For Mo2Se3S (single layer), I want to know at which biaxial strain in its plane the minimum direct gap equals 1.40 eV to within 0.01 eV. I run the unnamed code with PBEsol at a series of settings to find out. Runs are possible only at 0, +0.75, +1.5 and +2.25 %, so the answer has to come from these settings.

I started at 0 %, which gives 1.60 eV.

Since the first value, taken at one end of the available settings, was too high, the remaining candidates all lie on a single side. Next comes +0.75 %, and it gives 1.54 eV.

Drawing a straight line through the last two results, I estimate the target at roughly +2.50 %. I ran the closest available setting, +2.25 %, and got 1.40 eV.

This is within the tolerance, so I stopped the search after three runs.